**Screening crystals of space group P4/mmm by shear modulus**

The task is to find, among 11 crystals of space group P4/mmm, a crystal whose shear modulus is 94.0 GPa within 3.0 GPa. The calculations use SevenNet-0 in SevenNet. They are done one candidate at a time. The mean nearest-neighbour distance of every candidate is known from earlier calculations. Here they are.

| candidate | mean nearest-neighbour distance (Å) |
|---|---|
| LuGaIn2 | 3.170 |
| MgZnCd2O4 | 2.292 |
| AlRu2Mo | 2.647 |
| Ti2CuRu | 2.672 |
| K4HBr3 | 3.185 |
| SrGe2PbO6 | 2.096 |
| Mn2FePd9 | 2.758 |
| HfTaO4 | 2.181 |
| CaV2PbO6 | 2.089 |
| Ag6AuPd | 2.913 |
| SnPbSO2 | 2.340 |

Earlier results on crystals of space group P4/mmm help here. Where the mean nearest-neighbour distance is larger, the shear modulus is mostly lower. The next candidate is chosen on this basis.

The first candidate is K4HBr3. Its shear modulus comes out as 8.7 GPa. The result is too low. SrGe2PbO6 has a smaller mean nearest-neighbour distance, namely 2.096 Å. It comes out at 95.3 GPa. This is the crystal we wanted. No further candidates are needed.